Setting the volume per atom of HfTi3Si4 (Pmmm) through the biaxial strain in the (010) plane

Runs with PET-MAD-S 1.6 in UPET 0.3.1 are to find the biaxial strain in the (010) plane at which the volume per atom of HfTi3Si4 (Pmmm) is 15.241 Å³, within 0.007 Å³. Runs are possible only at -1, -0.5, 0, +0.5 and +1 %.

Beginning at 0 %: 15.213 Å³.

The result so far is too low, and stretching a crystal usually gives it more volume. +0.5 % is therefore next and gives 15.241 Å³.

That meets the target of 15.241 Å³ within tolerance after two runs. Search complete.